Identifying a crystal with a target formation energy among crystals that contain tungsten

Which of 12 crystals that contain tungsten has a formation energy of -0.95 eV/atom, within 0.04 eV/atom? We calculated the formation energy with rVV10 in VASP, one candidate at a time.

Earlier calculations provide the mean nearest-neighbour distance for all candidates, as summarised below.

```
candidate	structure	mean nearest-neighbour distance (Å)
W4Te3S5	Cm	2.519
W4Te5S3	P3m1	2.619
NbWTe2S2	P3m1	2.590
WTe2	CdI2 type	2.786
CoWSi	Pnma	2.369
WMo3S8	P-6m2	2.438
ZrNb2WN4	P3m1	2.216
NbW	CsCl type	2.826
WSnSe4	P3m1	2.679
Ti3WSi4	Pm	2.481
WSnSeS3	P3m1	2.559
ReW2	Fmmm	2.748
```

Among crystals that contain tungsten, a larger mean nearest-neighbour distance has mostly been found together with a higher formation energy in earlier results, and the selection of candidates was guided accordingly. The first candidate, WSnSe4, gives a formation energy of -0.15 eV/atom. As the result exceeds the target, we turned to a crystal with a smaller mean nearest-neighbour distance, namely CoWSi (2.369 Å), which yields -0.32 eV/atom. With the value above the target, the search moved to ZrNb2WN4, a crystal with a smaller mean nearest-neighbour distance (2.216 Å), which gives -0.95 eV/atom. This crystal thus satisfies the target of -0.95 eV/atom within the tolerance and is the one sought.